Search over biaxial strain in the (100) plane for a chosen in-plane stress of Hf2TiNbC4 (C2/m)

The task is to find the biaxial strain in the (100) plane at which the in-plane stress of Hf2TiNbC4 (C2/m) reaches 4.3 GPa, within 0.9 GPa. Calculations with PBEsol in the unnamed code answer this. Calculations are available only at -1.6, -0.8, +0.8 and +1.6 %.

Run 1 is at +1.6 % and gives 8.8 GPa. A result that is too high calls for a change of setting. The change is chosen because more stretching needs more tensile stress. +0.8 % is taken next. It yields 4.5 GPa. The target of 4.3 GPa is reached within the tolerance. The search ends after two runs.